### Selection by Drude plasma energy among crystals that contain carbon

Target: a Drude plasma energy of 5.92 eV within 0.10 eV, among 12 crystals that contain carbon. Each candidate is calculated in turn with r2SCAN in VASP. Earlier calculations provide the Fermi velocity of every candidate, listed below.

```
candidate,structure,mean Fermi velocity (×10⁵ m/s)
TiWC2,P-4m2,5.187
TaSiC2,P3m1,3.390
Ta2SiC,Pmm2,3.386
TiTaC,R3m,3.763
WSiC,I4mm,4.993
Y2C,R-3m,2.260
TaNbCN,Pmm2,3.760
WGeC2,P-4m2,5.637
VWCN,R3m,4.649
TiMoC,P3m1,2.039
MoGeC2,R3m,3.274
WGeC2,R3m,4.234
```

Among crystals that contain carbon, those with a higher Fermi velocity have mostly had a higher Drude plasma energy in earlier results, and the choice of candidates follows this. First candidate: Ta2SiC, giving 3.88 eV. Too low, hence a higher Fermi velocity. TiWC2, at 5.187 ×10⁵ m/s, gives 4.89 eV. Since the value is too low, the search moves to a higher Fermi velocity: WGeC2 (P-4m2) (5.637 ×10⁵ m/s), giving 5.89 eV. With the result inside the tolerance of the target, this crystal is the one sought. The search took three runs.